Which of 12 crystals of three elements has an elastic constant C13 of 27 GPa, within 3 GPa? Candidates are calculated one by one, using WC in SIESTA.

The table below lists the mean nearest-neighbour distance of every candidate, as obtained in earlier calculations.

\begin{tabular}{lr}
\hline
candidate & mean nearest-neighbour distance (Å) \\
\hline
MgHgSe2 (P3m1) & 2.624 \\
CaMg2Sb2 (P-3m1) & 2.935 \\
CaFeO2 (P4/mmm) & 2.049 \\
Hg2TeSe (R3m) & 2.709 \\
ZnCdO2 (P-4m2) & 2.040 \\
Na4HgSb2 (R-3m) & 2.962 \\
GaInP2 (P-4m2) & 2.435 \\
MgHgTe2 (P3m1) & 2.822 \\
TiPb2O4 (I4/mmm) & 2.128 \\
CaPbF4 (R-3m) & 2.379 \\
Ga2SbAs (P3m1) & 2.526 \\
Mg3SeO2 (P-3m1) & 2.303 \\
\hline
\end{tabular}

Past results for crystals of three elements suggest that a larger mean nearest-neighbour distance mostly means a lower elastic constant C13, and this is used to guide the search.

The first calculation, for TiPb2O4, yields 97 GPa.

The value exceeds the target. We therefore moved to MgHgTe2, whose mean nearest-neighbour distance is larger at 2.822 Å, and obtained 27 GPa.

That identifies the crystal sought. The search is complete after two runs.